# Tuning the density of WO3 (P2_1/c) through the biaxial strain in the (001) plane

To find the biaxial strain in the (001) plane at which WO3 (P2_1/c) attains a density of 6.99 g/cm³, within 0.02 g/cm³, we performed a series of PBEsol calculations with VASP. Since runs are possible only at -1.6, -0.8, 0, +0.8 and +1.6 %, the answer is restricted to these values.

An initial calculation at -0.8 % yields 7.08 g/cm³.

It is known that stretching a crystal usually lowers its density. As the current result was too high, this pointed to +0.8 % as the next setting, and the run there gave 6.92 g/cm³.

From a linear estimate through the previous two runs, the target should lie at about +0.10 %. The closest setting that can be used is 0 %, and it gives 7.00 g/cm³.

This is close enough to the target of 6.99 g/cm³ to fall within the tolerance, which ended the search.